### Target maximum zone-centre phonon frequency without LO shift among crystals of four elements

Among 10 crystals of four elements, one with a maximum zone-centre phonon frequency without LO shift of 859.6 cm⁻¹ ± 20.0 cm⁻¹ is to be found. SevenNet-l3i5 calculations in SevenNet 0.13.0 are made for one candidate at a time. The table below gives the known mean atomic mass of every candidate.

| candidate | mean atomic mass (u) |
|---|---|
| AlGa2InS6 (Cm) | 47.4 |
| Cs4PtRuF12 (P-3m1) | 58.7 |
| GaAgHg2S4 (Pmn2_1) | 88.4 |
| ZnCdCuO3 (P3m1) | 48.2 |
| NaLaZr2O6 (P4/mmm) | 44.0 |
| Ta3Co3SiGe2 (P-6) | 99.2 |
| NiPdSiGe (Pmn2_1) | 66.5 |
| MgTa2SnO8 (Amm2) | 52.7 |
| HfRuPb2O6 (C2/m) | 79.0 |
| Sc3Zr2N3O4 (Immm) | 35.3 |

Earlier results for crystals of four elements show that those with a higher mean atomic mass mostly have a lower maximum zone-centre phonon frequency without LO shift. This was used to guide the choice of candidates.

1. The first candidate is GaAgHg2S4, for which 314.4 cm⁻¹ is obtained.
2. With the result below the target, Sc3Zr2N3O4 is calculated next, as its mean atomic mass of 35.3 u is lower. This yields 845.8 cm⁻¹.

The target of 859.6 cm⁻¹ is met within the tolerance, so this crystal is the one that was looked for.